### Crystals of space group Cmmm: locating a target density

Given 15 crystals of space group Cmmm, we look for one whose density equals 7.66 g/cm³ within 0.30 g/cm³, calculating candidates one by one with PW91 in SIESTA. Known values of the mean atomic mass for the candidates are as follows.

| candidate | mean atomic mass (u) |
|---|---|
| TaSi | 105 |
| SnSiO4 | 35 |
| TaBiO4 | 76 |
| MgPdF4 | 34 |
| MgZnO2 | 30 |
| HfSnO4 | 60 |
| TiNbO4 | 34 |
| MnNiCl4 | 43 |
| Ni3Pt | 93 |
| Re2MoO9 | 51 |
| RuWO4 | 58 |
| NbW2O8 | 54 |
| Sr3ZrHf2O9 | 57 |
| Nb3O7F | 37 |
| VInO4 | 38 |

For crystals of space group Cmmm, earlier results indicate that the density is mostly higher where the mean atomic mass is higher. The choice of candidates follows this trend.

The first candidate is Re2MoO9. Its density comes out as 5.68 g/cm³.

The result is below target, so a higher mean atomic mass is called for. TaBiO4 has 76 u and comes out at 8.59 g/cm³.

A straight line through the last two results puts the target at a mean atomic mass of about 68 u. Of the remaining candidates, HfSnO4 comes nearest (60 u). It gives 7.76 g/cm³.

Since this agrees with the target 7.66 g/cm³, the crystal sought has been found.